Calculations with PET-OMat-S in UPET 0.3.1 are used to locate the biaxial strain in the (0001) plane at which the volume per atom of SiGeO4 (P321) equals 17.786 Å³ to within 0.060 Å³. Runs are available only at -2, -1, 0, +1 and +2 %.

The first run, at 0 %, gives 17.175 Å³. The current value is too low, and stretching a crystal usually gives it more volume. This points to +1 % as the next setting. It gives 17.470 Å³.

A linear estimate from the last two runs puts the target near +2.1 %. The closest setting available is +2 %, and it yields 17.768 Å³. This meets the target of 17.786 Å³ within the allowed deviation. No further runs are needed.